I looked for the biaxial strain in the (001) plane at which the mean nearest-neighbour distance of Ti3CoPd2Ge3 (Amm2) comes to 2.4686 Å, within 0.0007 Å, using PBEsol in GPAW 26.7.0. We can only run the calculations at -0.5, 0, +0.5 and +1 %.

At 0 %, the first run gives 2.4670 Å. The value so far is too low. Since stretching a crystal usually moves its atoms apart, the next run was +1 %, which gave 2.4728 Å. A linear estimate through the last two runs gives about +0.28 %. +0.5 % is the nearest setting there, with 2.4705 Å. Between the neighbouring settings 0 % and +0.5 %, the result crosses 2.4686 Å, but neither one is within the tolerance. So no available setting meets the target. The closest result is 2.4670 Å, from 0 %. Linear interpolation puts 2.4686 Å at about +0.23 %.